## Tuning the mean nearest-neighbour distance of SiGe (zinc blende) by pressure

For SiGe (zinc blende), the pressure is sought at which the mean nearest-neighbour distance equals 2.351 Å to within 0.002 Å. The runs are done with r2SCAN in VASP 6.6.1. Runs are available only at 0, 1.5, 3, 4.5 and 6 GPa.

The first run, at 0 GPa, gives 2.400 Å.

So far the value was too high. The next setting, 3 GPa, lies on the side indicated by the fact that pressure usually brings the atoms closer together. Its result was 2.374 Å.

A linear estimate points to roughly 5.7 GPa, so the next run is at the nearest setting, 6 GPa. It gives 2.352 Å.

This is within the tolerance. The search ends after three runs.

All runs are listed below in the order in which they were carried out.

| pressure (GPa) | mean nearest-neighbour distance (Å) |
|---|---|
| 0 | 2.400 |
| 3 | 2.374 |
| 6 | 2.352 |